The task is to find a crystal with an electron affinity of 1.48 eV, within 0.08 eV, among 11 films that contain beryllium. The electron affinity of each candidate is computed separately with PBE in Quantum ESPRESSO 7.5.

From earlier calculations, the candidates have the following band gap:

\begin{tabular}{lrrr}
\hline
candidate & crystal structure & film & band gap (eV) \\
\hline
BeGeAsP(11-20) & R3m & 3.8 Å & 1.19 \\
K4BeAsP(11-20) & R3m & 14.2 Å & 0.42 \\
MgBeO2(11-20) & P3m1 & 6.1 Å & 3.52 \\
Be3Se2O(11-20) & – & 11 Å, O at the surface & 3.16 \\
BeCdHgTe3(11-20) & P3m1 & 8.9 Å & 1.23 \\
CaBe2CS(11-20) & P3m1 & 5.1 Å & 1.26 \\
BeSe(11-20) & – & 11 Å, Se at the surface & 3.12 \\
ZnBe3Te2S2(11-20) & R3m & 7.7 Å & 2.18 \\
BeS(110) & zinc blende & 12.1 Å & 2.72 \\
BeO(100) & P4\_2/mnm & 4.6 Å & 5.35 \\
BeSiN2(110) & I-42d & 8.6 Å & 2.67 \\
\hline
\end{tabular}

Earlier results for films that contain beryllium show that those with a larger band gap mostly have a smaller electron affinity. This guides the choice of the next candidate.

A first calculation, for MgBeO2(11-20), yields an electron affinity of 2.10 eV. The value exceeds the target, so the choice moves to a larger band gap. BeO(100) (5.35 eV) gives 1.46 eV. This crystal is the one sought, and the search ends.